Which of 10 crystals of space group P2_12_12_1 has a minimum direct gap of 5.74 eV, within 0.20 eV? Candidates are calculated one at a time, using PBE in VASP.

The mean atomic mass of all candidates is already at hand:

```
candidate  mean atomic mass (u)
Cs2Se5                       94
AlH3Se3                      38
K2Se5                        68
Rb2SnO2                      64
TeO2                         53
SiO2                         20
AlH3O3                       11
Rb2Se5                       81
PdPBr                        72
Cu3BiS3                      71
```

Among crystals of space group P2_12_12_1, a higher mean atomic mass mostly goes with a smaller minimum direct gap. Earlier results show this. The choice of candidate follows it.

1. First up: Cs2Se5, with a calculated minimum direct gap of 1.13 eV.
2. The result falls short of the target. So the search moves to a lower mean atomic mass, picking AlH3Se3 (38 u). The result is 1.71 eV.
3. Too low. AlH3O3, with a lower mean atomic mass of 11 u, comes next. It yields 5.76 eV.

The result matches 5.74 eV. This crystal is the answer.